For Co3RuSi8 (Cmmm), we look for the pressure that gives a lattice parameter c of 3.7261 Å (within 0.0040 Å). Calculations with r2SCAN in VASP 6.6.1 will tell us. Our choice is limited to 0, 4, 8 and 12 GPa. Any other setting is outside what we can compute.

First try: 0 GPa. This gives 3.7775 Å. We are too high at the moment. Recall that pressure usually shortens the lattice parameters. This points us to 4 GPa, which gives 3.7513 Å. A linear estimate gives about 7.8 GPa. We pick 8 GPa, the closest available setting. The run gives 3.7275 Å. This is close enough to the target of 3.7261 Å. We stop here.